We search 9 crystals of space group I-42m for a minimum direct gap of 2.8 eV, with a tolerance of 0.1 eV, calculating one candidate at a time with G0W0@HSE06 in VASP. The crystal structures had been relaxed with r2SCAN before these calculations were carried out.

For every candidate, the mean atomic mass is already known and is given in the following table.

```
candidate   mean atomic mass (u)
MgIn2Se4                    81.4
AlGaIn2Te4                 104.6
ZnGa2SiN4                   36.1
MgGa2Se4                    68.5
MgAl2Se4                    56.3
HfZnGa2N4                   54.9
ZnGa2SnN4                   47.4
In2CdGeP4                   67.3
ZnGa2GeN4                   41.7
```

Among crystals of space group I-42m, a higher mean atomic mass has mostly gone with a smaller minimum direct gap in earlier results. This helps us decide which candidate to try.

Our first candidate, MgAl2Se4, gives 3.9 eV. To bring the value down, we pick a crystal with a higher mean atomic mass: MgGa2Se4, at 68.5 u. This gives 2.8 eV. This is the crystal we were looking for, so the search stops here.